### Finding the biaxial strain in the (001) plane that gives Si3Ge2C (Imm2) a chosen mean nearest-neighbour distance

At which biaxial strain in the (001) plane does Si3Ge2C (Imm2) reach a mean nearest-neighbour distance of 2.092 Å, within 0.001 Å? We answer this with PBEsol calculations in VASP. Any run has to use one of 0, +1.5, +3 and +4.5 %.

A first run at 0 % returns 2.073 Å. The value so far is too low. Since stretching a crystal usually moves its atoms apart, the next run uses +3 %, which gives 2.092 Å. Since this falls within the tolerance, no further run is needed.